### Selection from films that contain nitrogen by work function

The task is to find, among 9 films that contain nitrogen, a crystal with a work function of 1.94 eV, within 0.05 eV. Candidates are calculated one at a time with RPBE in SIESTA. Values of mean nearest-neighbour distance for all candidates are available from previous calculations:

\begin{tabular}{lrrr}
\hline
candidate & crystal structure & film & mean nearest-neighbour distance (Å) \\
\hline
VN(10-10) & NiAs type & 9.5 Å & 2.04 \\
TiMo2N3(101) & – & 8 Å, Ti at the surface & 1.97 \\
ZrN(001) & rock salt & 11.5 Å & 2.27 \\
Ti2N(001) & rutile & 4.6 Å & 1.98 \\
Ti7C2N5(100) & C2/m & 9.4 Å & 2.04 \\
TiMoN2(11-20) & P-6m2 & 7.0 Å & 2.01 \\
WMo2N3(101) & – & 8 Å, W at the surface & 1.97 \\
VMo2N3(101) & – & 8 Å, V at the surface & 1.94 \\
MoN(101) & – & 8 Å, Mo at the surface & 1.97 \\
\hline
\end{tabular}

Earlier results for films that contain nitrogen show that a larger mean nearest-neighbour distance mostly comes with a smaller work function. This trend guides the choice of candidates.

For Ti2N(001), the first candidate, the work function comes out as 2.71 eV. The value lies above the target, so Ti7C2N5(100), whose mean nearest-neighbour distance is larger at 2.04 Å, is calculated next. It gives 2.67 eV. The result is too high. The next candidate, ZrN(001), has a larger mean nearest-neighbour distance (2.27 Å) and gives 1.96 eV. The search ends here, since this crystal meets the target within the tolerance.